Problem: which of 9 crystals of four elements has a mean nearest-neighbour distance of 1.9409 Å within 0.0300 Å? The mean nearest-neighbour distance is calculated one candidate at a time with PBEsol in VASP 6.6.1.

The mean atomic mass of each candidate, known beforehand, is given in the table.

| candidate | structure | mean atomic mass (u) |
|---|---|---|
| AlIn4Sb3P2 | R3m | 91.3 |
| Ba2CaTa3O9 | P-3m1 | 66.8 |
| HfGe2SnO8 | P2 | 47.5 |
| AuPdSnBi | P3m1 | 157.8 |
| GaB4As2N3 | R3m | 30.5 |
| YAl2SiGe | P3m1 | 48.7 |
| Mg3Hg3Te5Se | P3m1 | 116.0 |
| Ga2In2Sb3As | Pm | 101.2 |
| Zr2HfGeO8 | Amm2 | 46.8 |

Earlier results for crystals of four elements show that those with a higher mean atomic mass mostly have a larger mean nearest-neighbour distance. This guides the choice of the next candidate.

1. Calculation begins with Ga2In2Sb3As, which gives 2.6311 Å.
2. The result exceeds the target. The next candidate has a lower mean atomic mass: GaB4As2N3 (30.5 u), giving 1.6855 Å.
3. A linear estimate gives about 49.6 u for the mean atomic mass required. Among the candidates not yet calculated, YAl2SiGe is closest at 48.7 u. Its result is 2.5909 Å.
4. A straight line through the last two results puts the target at a mean atomic mass of about 35.6 u. Of the crystals left, Zr2HfGeO8 comes nearest, with 46.8 u, and gives 1.9608 Å.

This crystal is the one sought, and the search ends after four runs.